A search for a wanted minimum direct gap among crystals that contain strontium

This search covers 8 crystals that contain strontium. The target minimum direct gap is 2.4 eV, with a tolerance of 0.1 eV. One candidate at a time is calculated with PBE0, using VASP. The geometries come from an earlier relaxation with PBE, a separate method.

The table below lists the mean atomic mass of each candidate. These values are already known.

```
candidate            mean atomic mass (u)
Sr3ZrTi2O9 (P4/mmm)                    40
K5Sr2Sb3 (I4/mmm)                      74
BaSrTi2O6 (Fm-3m)                      42
BaSrTi2O6 (P4mm)                       42
SrCa2F6 (I4/mmm)                       31
Ba2SrTi3O9 (Pmm2)                      43
SrLi3InTe4 (P-43m)                     82
Sr3Ti2PbO9 (P4/mmm)                    47
```

Earlier results for crystals that contain strontium show a pattern. Those with a higher mean atomic mass mostly have a smaller minimum direct gap. This guides our choice among them.

The first crystal tried is SrCa2F6. The result is 9.9 eV. The value is too high. We therefore choose a crystal with a higher mean atomic mass. That crystal is SrLi3InTe4, with 82 u. It gives 2.5 eV. The result lies within the tolerance. So this is the crystal sought.